## Searching crystals that contain gallium for a wanted formation energy

Using VASP 6.6.1 with PBEsol, I went through 9 crystals that contain gallium one at a time to find one with a formation energy of 0.497 eV/atom, within 0.040 eV/atom. Earlier calculations give the volume per atom of every candidate, listed below.

```
candidate	volume per atom (Å³)
Al2Ga3In3As8 (Pm)	24.7
Ga2InN3 (Cmc2_1)	12.6
AlGaPt (R-3m)	17.2
Sc2GaInS6 (P-6m2)	21.6
ScGaN2 (Pmn2_1)	12.6
Ga2In2As3P (P3m1)	24.7
YGa2N3 (P-3m1)	11.0
V2GaInO8 (P2)	10.3
YGa6 (Pm-3m)	28.5
```

The choice leans on earlier results for crystals that contain gallium, where a larger volume per atom has mostly meant a higher formation energy.

1. First candidate: YGa2N3. Its formation energy comes out at −0.638 eV/atom.
2. That's too low, so next is a crystal with a larger volume per atom: Sc2GaInS6, at 21.6 Å³. It gives −1.110 eV/atom.
3. With Sc2GaInS6, the result moved off target despite its volume per atom. The search goes on. YGa6 follows, as its volume per atom of 28.5 Å³ is larger and the last result was too low. The result is 0.481 eV/atom.

That is the one. Finished after three runs.